To find out which share of B replaced by Al gives Fe2CoNiB4 (Pm) a distance to the site's neighbours of 2.3317 Å, within 0.0200 Å, we carry out a series of LDA calculations in VASP. Calculations are available only at the following settings: 0, 6.25, 12.5 and 25 %.

A first calculation at 12.5 % yields 2.2123 Å. Since the result is too low and one point says nothing about the trend, we add a run at 6.25 %. It gives 2.1949 Å. Since that step took us further from the target, we turn round and try 25 %. It yields 2.3421 Å. Since this agrees with 2.3317 Å within the tolerance, the search is complete after three runs.